Suppose we need a crystal with a minimum direct gap of 3.5 eV, within 0.1 eV, and we have 10 crystals of three elements to choose from. The minimum direct gap is calculated with r2SCAN in VASP, one candidate at a time. Before calculating anything, we collect the known mean atomic mass of every candidate in a table.

```json
[
  {"candidate": "Rb3AuO (Pm-3m)", "mean atomic mass (u)": 93.9},
  {"candidate": "ZrTiO4 (Pmmn)", "mean atomic mass (u)": 33.8},
  {"candidate": "Al2Hg3S6 (R3)", "mean atomic mass (u)": 77.1},
  {"candidate": "YAlO3 (P3m1)", "mean atomic mass (u)": 32.8},
  {"candidate": "Zn2TeS (R3m)", "mean atomic mass (u)": 72.6},
  {"candidate": "CaGeO3 (Pnma)", "mean atomic mass (u)": 32.1},
  {"candidate": "Ga3PN2 (R3)", "mean atomic mass (u)": 44.7},
  {"candidate": "Mg5Zn2O7 (Immm)", "mean atomic mass (u)": 26.0},
  {"candidate": "YSc2N3 (Cmcm)", "mean atomic mass (u)": 36.8},
  {"candidate": "Sr3Sn2O7 (I4/mmm)", "mean atomic mass (u)": 51.0}
]
```

We can let earlier results guide the search. Among crystals of three elements, those with a higher mean atomic mass have mostly shown a smaller minimum direct gap.

We begin with YSc2N3, whose minimum direct gap comes out as 0.5 eV. That falls short of the target, so we move to a lower mean atomic mass and calculate Mg5Zn2O7 (26.0 u). The result is 3.5 eV. With this result we have found the crystal we were after, and no further calculations are needed. In total, the search for 3.5 eV took two runs.